The aim is to find the biaxial strain in the (0001) plane at which NaAgBrCl (R3m) has a maximum zone-centre phonon frequency without LO shift of 145.76 cm⁻¹, to within 0.50 cm⁻¹. Calculations use MACE-MPA-0 in MACE. Runs are possible only at 0, +1, +2 and +3 %.

The search begins at +3 %, which gives 142.82 cm⁻¹. The first run used a setting at one end of the range. Its result was too low. Only settings on one side remain, so the next run uses +1 %. It gives 149.58 cm⁻¹.

A linear estimate from the last two runs puts the target near +2.1 %. We run at +2 %, the closest setting, and get 145.95 cm⁻¹. This value is within the tolerance of the target. The search took three runs in total.

The table below lists all runs in the order they were made.

```
strain (%)  max. phonon at Γ, no LO shift (cm⁻¹)
3                                         142.82
1                                         149.58
2                                         145.95
```